Runs with SevenNet-l3i5 in SevenNet 0.13.0 are used to find the biaxial strain in the (0001) plane at which the in-plane stress of Na2LiCuSe2 (P-6m2) equals -0.56 GPa within 0.10 GPa. Calculations are available only at the following settings: -1, -0.5, +0.5 and +1 %.

At -1 %, the result is -1.25 GPa.
So far the result is too low. It is known that more stretching needs more tensile stress. The search therefore continues with -0.5 % and obtains -0.60 GPa.
The search is complete, since the result now meets the target of -0.56 GPa within the tolerance. It used two runs.